Goal: find the biaxial strain in its plane at which MoO3 (single layer) has a minimum direct gap of 2.66 eV within 0.02 eV, using PBEsol calculations in Quantum ESPRESSO. Sampling is restricted to 0, +0.75, +1.5 and +3 %, with nothing in between.

Starting at 0 % yields 2.55 eV.

Starting from an extreme setting gave a value that was too low. That leaves settings on one side only, and +1.5 % comes next, with a result of 2.77 eV.

Following a straight line through the last two runs leads to about +0.75 %. At +0.75 %, nearest to that, the result is 2.66 eV.

The target of 2.66 eV is met within the tolerance, and the search is complete after three runs.